# Dependence of the uniaxial stress of AlN (wurtzite) on strain along [11-20] under uniaxial stress

For AlN (wurtzite), the strain along [11-20] under uniaxial stress that gives a uniaxial stress of -2.27 GPa within 0.50 GPa is determined with MACE-MPA-0+D3(BJ), using MACE. Runs are possible only at the following settings: -1.5, -0.75, +0.75 and +1.5 %.

A value of 4.35 GPa results from the initial run at +1.5 %. Because more stretching needs more tensile stress, and the value so far is too high, the search was moved to -0.75 %. A value of -2.34 GPa was found. With this, -2.27 GPa is reached within the tolerance, and no further setting is tried. Interpolated between the calculated points, the setting for exactly -2.27 GPa is about -0.726 %.